### Screening crystals of space group P3m1 for a prescribed elastic constant C11

To identify which of 11 crystals of space group P3m1 has an elastic constant C11 of 95.4 GPa within 9.0 GPa, we compute the elastic constant C11 of individual candidates sequentially with PET-OMAD-S in UPET 0.3.1. Earlier calculations provide the volume per atom for every candidate, as summarised in the following table.

```
candidate    volume per atom (Å³)
Mg2Zn3Hg3S8                22.246
AgGaS2                     18.385
Ga3SbP2                    22.667
AlIn5Sb4As2                31.444
Zn2BeSeS2                  18.532
HfTiRuN3                   10.044
Ga2InBi2Sb                 32.635
Cd2HgS3                    24.924
Zn6Cd2SeS7                 20.911
HfV2SiC4                   11.854
GaIn2SbP2                  26.367
```

Within crystals of space group P3m1, a larger volume per atom has mostly been found together with a lower elastic constant C11 in previous results, and this observation informs which candidate is examined next.

For the first candidate, GaIn2SbP2, the calculation yields 83.1 GPa. With the result too low, Cd2HgS3 is selected for its smaller volume per atom (24.924 Å³). Its calculated value is 86.8 GPa. Accordingly, this is the crystal in question, and the search ends here.